For CdCu3O4 (Pm), the aim is a density of 6.360 g/cm³, within 0.005 g/cm³, and the biaxial strain in the (001) plane needed for it is sought through calculations with PBEsol in the unnamed code. Runs could be performed at 0, +1.2, +2.4 and +3.6 % and at no other settings.

A first calculation at 0 % gives 6.460 g/cm³.

Here the value was too high, and stretching a crystal usually lowers its density. The next setting chosen on that basis was +2.4 %, giving 6.387 g/cm³.

Drawing a straight line through the last two results puts the target near +3.3 %, so the next run is at +3.6 %, the closest setting available. It gives 6.360 g/cm³.

That result is within the tolerance, and no further runs were needed.